Which of 14 zirconium-doped crystals that contain nitrogen has a change in volume per atom of 0.7 %, within 0.1 %? The change in volume per atom is calculated with PBEsol in the unnamed code, one candidate at a time.

Known values of the distance to the site's neighbours, from previous calculations, for all candidates:

| candidate | crystal structure | defect | mean distance to neighbours (Å) |
|---|---|---|---|
| Hf8CN4 | R-3m | Zr-doped, cell of 52 atoms | 2.262 |
| YScN2 | C2/m | Zr-doped, cell of 32 atoms | 2.264 |
| Hf2Ti3C2N3 | R3m | Zr-doped, cell of 40 atoms | 2.259 |
| WMo3N4 | Cm | Zr-doped, cell of 32 atoms | 2.226 |
| HfNbCN | R3m | Zr-doped, cell of 28 atoms | 2.264 |
| Li5TiAs2N | P4/mmm | Zr-doped, cell of 36 atoms | 2.124 |
| WN | WC type | Zr-doped, cell of 36 atoms | 2.230 |
| HfTaCN | Cm | Zr-doped, cell of 24 atoms | 2.278 |
| TiNbCN | R3m | Zr-doped, cell of 28 atoms | 2.220 |
| Ta5NbN6 | Cm | Zr-doped, cell of 24 atoms | 2.209 |
| ScAl2GaN4 | Pm | Zr-doped, +3% biaxial strain in the (010) plane, cell of 32 atoms | 2.105 |
| Ta3Nb5N8 | Pm | Zr-doped, cell of 32 atoms | 2.241 |
| Mg2TaN3 | C2/m | Zr-doped, cell of 36 atoms | 2.179 |
| TaNO | P2_1/c | Zr-doped, cell of 24 atoms | 2.167 |

Among zirconium-doped crystals that contain nitrogen, a larger distance to the site's neighbours has mostly gone with a smaller change in volume per atom in earlier results. The search uses this as a guide. The search starts with Zr-doped HfTaCN, which gives 0.3 %. Below target, so the next candidate is Zr-doped Hf2Ti3C2N3, with a smaller distance to the site's neighbours of 2.259 Å. It gives 0.2 %. Contrary to the rule of thumb, Zr-doped Hf2Ti3C2N3 lies further from the target. Factors other than the distance to the site's neighbours play a part. The search goes on. Since the value is below the target, the search moves to a smaller distance to the site's neighbours. Zr-doped WN, at 2.230 Å, yields 0.9 %. A straight line through the last two results puts the target at a distance to the site's neighbours of about 2.238 Å. Of the remaining candidates, Zr-doped Ta3Nb5N8 comes nearest (2.241 Å) and gives 0.7 %. With this result inside the tolerance, the crystal is identified and the search is complete after four runs.